# Finding a crystal with a given Fermi velocity among crystals of space group F-43m

We are looking for a crystal among 8 crystals of space group F-43m whose Fermi velocity is 8.98 ×10⁵ m/s to within 0.09 ×10⁵ m/s. The Fermi velocity is calculated for one candidate after another, using WC in Elk. The structures themselves come from an earlier relaxation with PBEsol, not from the method used for the properties.

We do not need to calculate the mean atomic mass, because it is already known for all candidates, and the table lists it.

```
candidate,mean atomic mass (u)
Li2InPd,58.8
LiGaCdPt,96.0
Li2AlPd,36.8
LiAlAgAu,84.7
LiGaInPt,96.6
Li2GaPd,47.5
LiGaAuPt,117.2
LiAlAuPb,109.5
```

A useful guide here comes from earlier results for crystals of space group F-43m. In these, a higher mean atomic mass is mostly found together with a higher Fermi velocity, and we chose candidates accordingly.

The calculation for LiAlAuPb, the first candidate, gives 9.09 ×10⁵ m/s. That is too high. The next candidate should have a lower mean atomic mass, so we choose LiGaInPt, with 96.6 u, and obtain 10.87 ×10⁵ m/s. With LiGaInPt, the value went the wrong way, contrary to what the rule of thumb suggests. Evidently the mean atomic mass alone does not decide the outcome. We carry on. We need to bring the value down, so the next crystal should have a lower mean atomic mass. We pick Li2InPd (58.8 u) and get 8.93 ×10⁵ m/s. That matches the target of 8.98 ×10⁵ m/s, and so this crystal is the one sought. The search took three runs in total.